Target for B6O (R-3m): lattice thermal conductivity at 300 K of 210 W/(m K), tolerance 2 W/(m K). The setting varied is biaxial strain in the (0001) plane. Calculations use PET-OMAD-S in UPET. Runs are possible only at -3, -2, -1 and 0 %.

At 0 % the result is 190 W/(m K). Too low on the first run, which already used an extreme setting. The search can only continue on the opposite side. -2 % gives 224 W/(m K).

The last two runs put the target at about -1.2 % on a straight line. The closest setting, -1 %, gives 211 W/(m K). The target is met within tolerance after three runs. No further runs.